We want the strain along [110] under uniaxial stress that brings the uniaxial stress of CsHgCl3 (cubic perovskite) to -0.190 GPa, allowing 0.040 GPa either way. Calculations with PBE in VASP settle this. The workflow supports runs at -1.5, -0.75, +0.75 and +1.5 % and at no other settings.

The first run, at -1.5 %, gives -0.389 GPa. With the value too low at this point, the physics helps: more stretching needs more tensile stress. Following that, the next setting is -0.75 %, which gave -0.190 GPa. With that, the result is within the tolerance and the search is done.